At what pressure does HfC (rock salt) reach a lattice parameter a of 4.584 Å, within 0.004 Å? Calculations with PET-OMAD-S in UPET can answer that, as follows. Only the following settings can be run: 0, 4, 8 and 12 GPa.

The first calculation is at 0 GPa and yields 4.610 Å.

So far the result is too high, and because pressure usually shortens the lattice parameters, the search moves to 8 GPa. That run gives 4.560 Å.

From a straight line through the two most recent results, the target should be at about 4.2 GPa. The run at 4 GPa, as close as possible to that, gives 4.584 Å.

That counts as a match for the target, and the search is finished after three runs.